Using PET-OMat-S in UPET 0.3.1, I searched for the biaxial strain in the (001) plane at which NaLiPd6 (C2/m) has a density of 9.05 g/cm³, within 0.01 g/cm³. Settings other than -2, -1, 0, +1 and +2 % could not be run, so only those values are covered.

I began at 0 % and got 8.98 g/cm³. So far the result is too low, and stretching a crystal usually lowers its density. That points to -2 %, and running it gave 9.11 g/cm³. Drawing a straight line through the last two points puts the target near -1.1 %. At -1 %, the closest setting available, the result is 9.05 g/cm³. With that, the target is met within tolerance and no further runs are needed.

Below is each run mentioned above, listed in the order it was made.

<table>
<tr><th>strain (%)</th><th>density (g/cm³)</th></tr>
<tr><td>0</td><td>8.98</td></tr>
<tr><td>-2</td><td>9.11</td></tr>
<tr><td>-1</td><td>9.05</td></tr>
</table>